The aim is to find which of 11 crystals of four elements has a band gap of 4.294 eV, to within 0.200 eV. The band gap is calculated for one candidate at a time with HSE06 in VASP 6.6.1. Structural relaxation was carried out separately, with PBEsol, before these values were calculated.

The candidates are listed below with their mean atomic mass, which is already known.

```
candidate,structure,mean atomic mass (u)
CsRbPb2I6,P4/mmm,139.4
Na3In2CoO6,C2/m,37.8
Rb2YCuCl6,Fm-3m,53.6
Ti2TaVS8,Cmm2,48.7
CdAg2GeTe4,Fmm2,113.9
CaMgSi2O6,R-3,21.7
Al2Ga3As2P3,Imm2,50.6
Ga3BSb2N2,Pm,61.4
ScCuSi2O6,C2/c,26.1
InAgGe2O6,R-3,46.4
GaInSbP,R3m,84.3
```

Earlier results for crystals of four elements show that those with a higher mean atomic mass mostly have a smaller band gap, which guides the choice of candidate.

The search starts with Al2Ga3As2P3, which gives 2.179 eV.

As the result is too low, the search moves to a lower mean atomic mass, choosing CaMgSi2O6 (21.7 u). This gives 7.034 eV.

On a linear estimate, the target corresponds to a mean atomic mass near 38.0 u. Among the remaining crystals Na3In2CoO6 is closest, at 37.8 u, and its result is 4.052 eV.

The value is below the target. The next candidate has a lower mean atomic mass: ScCuSi2O6, at 26.1 u, which gives 4.388 eV.

The search is complete after four runs, as this is the crystal sought.